Finding a crystal with a given maximum zone-centre phonon frequency without LO shift among crystals that contain sodium

We searched 9 crystals that contain sodium for one with a maximum zone-centre phonon frequency without LO shift of 673.7 cm⁻¹, within 9.0 cm⁻¹. Each candidate was calculated in turn with PET-MAD-S 1.6 in UPET.

For each candidate, the volume per atom is known from earlier calculations, as shown in the following table.

| candidate | structure | volume per atom (Å³) |
|---|---|---|
| Cs3Na2Br5 | I4/mmm | 40.7 |
| Na6AlGaF12 | R-3m | 12.6 |
| Na2CuBiF6 | P4/mmm | 17.1 |
| Na2AlInCl6 | P4/mmm | 27.4 |
| NaLuSeS | I4_1md | 22.4 |
| Na2AuP | Cmcm | 21.5 |
| NaSnP | P6_3mc | 25.2 |
| NaLaTeSe | R3m | 31.2 |
| NaAgCl2 | P4/mmm | 21.8 |

For crystals that contain sodium, earlier results show that the maximum zone-centre phonon frequency without LO shift is mostly lower where the volume per atom is larger. The search made use of this.

1. For Na2AuP, the first candidate, the maximum zone-centre phonon frequency without LO shift is 344.6 cm⁻¹.
2. To raise the result, we chose Na6AlGaF12, whose volume per atom is smaller (12.6 Å³). This gives 678.9 cm⁻¹.

The result lies within the tolerance. This crystal is the one sought for a target of 673.7 cm⁻¹, found after two runs.